### Searching crystals of space group Immm for a given Fermi velocity

Among 13 crystals of space group Immm, we look for one with a Fermi velocity of 12.28 ×10⁵ m/s, to within 0.30 ×10⁵ m/s. Each candidate is calculated in turn, with PBEsol in GPAW 26.7.0.

From earlier calculations we already know the volume per atom of each candidate:

```
candidate  volume per atom (Å³)
Al2Cu                      14.3
Ni2Pd                      11.9
NbPd2                      15.2
WMo3                       15.4
MgAg2                      17.2
AlMo3                      15.1
AlCo2Ir                    12.1
GaBSbAs                    18.1
TaPd2                      15.3
CrNi2                      10.5
NbPt2                      15.5
Pt2W                       15.0
VPd2                       13.9
```

The choice is guided by earlier results for crystals of space group Immm, in which those with a larger volume per atom mostly have a higher Fermi velocity. The first candidate, AlMo3, comes out at 3.80 ×10⁵ m/s. That is too low, so next we take a crystal with a larger volume per atom: MgAg2, whose volume per atom is 17.2 Å³. It gives 12.26 ×10⁵ m/s. This is the crystal we were looking for, found after two runs.